The question is at which biaxial strain in the (001) plane the maximum zone-centre phonon frequency without LO shift of ZrHfO4 (P-4m2) reaches 641.33 cm⁻¹, within 1.00 cm⁻¹. Calculations with PBEsol in VASP are used to answer it. Only the settings -1.2, 0, +1.2 and +2.4 % were available for the calculations.

The series began at 0 %, with a result of 655.96 cm⁻¹.

The value exceeds the target, and one run alone does not indicate the direction. A second run at +2.4 % gave 638.12 cm⁻¹.

Since the results at 0 % and +2.4 % bracket the target, +1.2 % was chosen next. The result was 644.71 cm⁻¹.

No available setting gives a result within the tolerance. The two settings on either side of the target of 641.33 cm⁻¹ are +1.2 % and +2.4 %, and the closer of them is +2.4 %, which gave 638.12 cm⁻¹. Linear interpolation between their results indicates a setting of about +1.8 %.